The volume per atom of crystals of three elements: a targeted search

The question addressed here is which of 11 crystals of three elements reaches a volume per atom of 13.4 Å³, allowing a deviation of 0.6 Å³. Candidates were calculated singly with r2SCAN+rVV10 in the unnamed plane-wave code.

The following table gives the previously known mean atomic mass for every candidate.

\begin{tabular}{lrr}
\hline
candidate & structure & mean atomic mass (u) \\
\hline
Lu2Pb2O7 & C2/m & 79.67 \\
PdN2O6 & P2\_1/c & 25.60 \\
Ti2CN & R-3m & 30.44 \\
InFeCo2 & Heusler & 72.13 \\
Ti3Pb2O8 & C2/m & 52.77 \\
SrPdGe3 & I4mm & 82.39 \\
LiMn2O3 & C2/c & 27.47 \\
SiGeS4 & P-4m2 & 38.16 \\
Ga2TeSe & P6\_3mc & 86.50 \\
AuPdSn8 & C222 & 125.31 \\
CoIr2Si6 & Immm & 67.99 \\
\hline
\end{tabular}

Within crystals of three elements, the mean atomic mass and the volume per atom have mostly risen together in earlier results, those with a higher mean atomic mass having a larger volume per atom. The next candidate is chosen accordingly. A first calculation on CoIr2Si6 yields 14.2 Å³. As the result exceeds the target, the search moves to a lower mean atomic mass. The next candidate, Ti3Pb2O8 (52.77 u), yields 13.6 Å³. This crystal meets the target within the tolerance and is the one sought.